14 crystals that contain yttrium are candidates. Target band gap: 1.562 eV, within 0.100 eV. Each is calculated in turn with PBEsol in the unnamed plane-wave code.

The mean nearest-neighbour distance of each candidate is known from earlier calculations.

| candidate | structure | mean nearest-neighbour distance (Å) |
|---|---|---|
| YInN2 | P4/mmm | 2.3847 |
| Y7ScIn4N12 | I4/mmm | 2.3599 |
| Y2AlGa2N5 | I-4m2 | 2.0228 |
| YAlO3 | cubic perovskite | 1.9900 |
| TbYAl4 | P6/mmm | 2.7838 |
| Y4Pt4GeSn3 | P-43m | 2.8093 |
| Y2ScGaN4 | Cm | 2.1700 |
| Y2Sc4O9 | R3 | 2.0910 |
| Lu4Y2O9 | R3 | 2.2146 |
| YAgS2 | P-42_1m | 2.6033 |
| YInPt2As | P4/nmm | 2.6934 |
| Y3Sc2AlN6 | C2/m | 2.2248 |
| YSc2N3 | I4/mmm | 2.2103 |
| Y2ScGaN4 | Pm | 2.0658 |

The choice is guided by earlier results for crystals that contain yttrium: where the mean nearest-neighbour distance is larger, the band gap is mostly smaller.

Run 1 is YAgS2, with band gap at 1.222 eV. The value lies below the target, and a candidate with a smaller mean nearest-neighbour distance is taken: YInN2 (2.3847 Å), which gives 0.000 eV. YInN2 moved away from the target, against the rule of thumb, so mean nearest-neighbour distance is not all that counts. The search continues. We're under the target, so the next candidate should have a smaller mean nearest-neighbour distance. Y2ScGaN4 (Pm) has 2.0658 Å, and it comes out at 1.548 eV. This is the crystal sought, found after three runs.